Sought is the biaxial strain in the (001) plane at which HfTiSi2Ge2 (F222) has a density of 7.47 g/cm³, within 0.03 g/cm³. Calculations with PBE in Quantum ESPRESSO are used. Results can be obtained at -2.4, -1.2, 0, +1.2 and +2.4 % and at no intermediate or additional settings.

The calculation at 0 % yields 7.33 g/cm³. It is known that stretching a crystal usually lowers its density. With the current value too low, −2.4 % was therefore chosen next, and 7.62 g/cm³ was obtained. Linear estimation from the last two runs gives about −1.2 %. The run is made at −1.2 %, the closest available, with the result 7.47 g/cm³. This result lies within the tolerance of the target value, so no further runs were made.